The aim of this search is to identify, among 16 crystals that contain hafnium, one whose formation energy equals -1.51 eV/atom to within 0.10 eV/atom. Each candidate was calculated individually with VASP 6.6.1 at the PBEsol level.

For reference, the values of mean nearest-neighbour distance obtained in earlier calculations are summarised below for all candidates.

```
candidate      structure  mean nearest-neighbour distance (Å)
Hf2W2PbS6         P4/mmm                                 2.51
Hf2TiGeO8          P-4m2                                 1.96
ZrHfVO6             P3m1                                 2.09
HfAl2WN4            P3m1                                 2.08
Hf2CoPd          Heusler                                 2.77
ZrHfTi2Si4          Pmmm                                 2.63
HfAl2O5             Cmcm                                 1.88
Zr3HfC2N2           Cmmm                                 2.29
ZrHfN2O             I4mm                                 2.02
Hf4SiGeSn2O16      P-4m2                                 1.86
Zr3HfS8             R-3m                                 2.53
HfGe2SnO8           Cmmm                                 1.93
Zr2Hf2CN3         I4/mmm                                 2.27
Hf3Co3Si2Ge          P-6                                 2.49
Hf2Ru3N5          I4/mmm                                 2.10
Hf2SiGe3N8          R-3m                                 1.97
```

For crystals that contain hafnium, earlier calculations indicate that the formation energy is mostly higher where the mean nearest-neighbour distance is larger. This relation informed the order in which candidates were examined.

The calculation for Hf3Co3Si2Ge, the first candidate, gives -0.82 eV/atom. As the result exceeds the target, we turned to Zr2Hf2CN3, whose mean nearest-neighbour distance is smaller (2.27 Å). The calculated value is -1.76 eV/atom. A straight line through the last two results puts the target at a mean nearest-neighbour distance of about 2.33 Å. Of the remaining candidates, Zr3HfC2N2 comes closest (2.29 Å), and it gives -1.51 eV/atom. Its value matches the target of -1.51 eV/atom within the tolerance, so this is the crystal being looked for.